**Tuning the strain normal to the plane of Ag2AuSn (Pmm2) by varying the biaxial strain in the (010) plane**

We sought the biaxial strain in the (010) plane at which the strain normal to the plane of Ag2AuSn (Pmm2) reaches −1.559 %, within 0.200 %. The strain normal to the plane was calculated with PBEsol in SIESTA 5.4.2. Only -1.6, -0.8, +0.8 and +1.6 % are available as settings for the runs.

We started at −1.6 %. This gives 1.586 %.

It is known that a crystal that is stretched in a plane usually gets thinner across it. The result so far was too high, so the next setting was +0.8 %. This gave −0.773 %.

A straight line through the last two runs reaches the target at about +1.60 %. The nearest available setting is +1.6 %, which gives −1.547 %.

The result is close enough to −1.559 %, so no further runs were needed.